### Matching a chosen band gap among crystals that contain hydrogen: a worked exercise

The task is to find, among 12 crystals that contain hydrogen, a crystal with a band gap of 3.2 eV, within 0.2 eV. The band gap is computed for one candidate after another, using r2SCAN in VASP 6.6.1. Before these calculations, all structures had been relaxed with PBE+D3(BJ).

For all candidates, the mean atomic mass is known in advance. The values are as follows.

| candidate | structure | mean atomic mass (u) |
|---|---|---|
| AsHS3 | R-3 | 34 |
| MgH2O2 | P-3m1 | 12 |
| AsHO3 | R-3 | 25 |
| LiP2HO6 | R32 | 17 |
| ZrP2H2O6 | P-3m1 | 23 |
| MgZnH4O4 | C2/m | 16 |
| AuBiH4O4 | P2/m | 47 |
| ZnH2O2 | P-3m1 | 20 |
| AsHSe3 | R-3 | 63 |
| LiHN2O6 | R32 | 13 |
| CuBiH4O4 | P2/m | 34 |
| LiAs2HO6 | R32 | 25 |

Earlier results for crystals that contain hydrogen show a trend. Those with a higher mean atomic mass mostly have a smaller band gap. We use this to guide the choice.

Step 1: calculate LiAs2HO6. The result is 1.3 eV.

This is too low. So we choose a crystal with a lower mean atomic mass: MgH2O2, with 12 u. It gives 5.3 eV.

We draw a straight line through the last two results. It reaches the target near a mean atomic mass of 19 u. The closest candidate left is ZnH2O2 (20 u), which gives 3.0 eV.

The tolerance is met. We have found the crystal after three runs.